To find a crystal with a band gap of 2.20 eV (within 0.20 eV) among 16 crystals that contain rubidium, I ran PBE calculations in VASP, one candidate after another.

Earlier calculations already give us the formation energy for every candidate, listed here:

```
candidate            structure  formation energy (eV/atom)
CsRbCa2Y2Te6              Amm2                       -1.33
Rb3K3Cu2O2               P-4m2                       -0.40
Rb4Cd2CS2               P4/mmm                        0.08
RbMnCuN2                 P-4m2                        0.10
RbKMg2F6                 Fm-3m                       -3.27
Rb5Hg3                    P3m1                       -0.12
RbKSr2Cl6                 Cmmm                       -2.28
CsRb3I2Br2              I4/mmm                       -1.71
CsRb                 CsCl type                       -0.01
RbAlO2                  Pna2_1                       -2.54
RbScFeN2                 P-4m2                       -0.48
RbTe2O6                  Fd-3m                       -1.18
Cs2Rb2BrCl3               P4mm                       -1.89
RbCdF3        cubic perovskite                       -2.44
CsRbBr8                     Pc                       -0.90
Rb2HfI3Cl3                Fmm2                       -1.67
```

Earlier results for crystals that contain rubidium show that those with a higher formation energy mostly have a smaller band gap, and I used that to guide the choice.

First up was RbScFeN2, at 0.00 eV.

That is too low, so the next candidate had a lower formation energy: Rb2HfI3Cl3, at -1.67 eV/atom. It gave 2.38 eV.

This crystal fits the target, so no further candidates needed checking.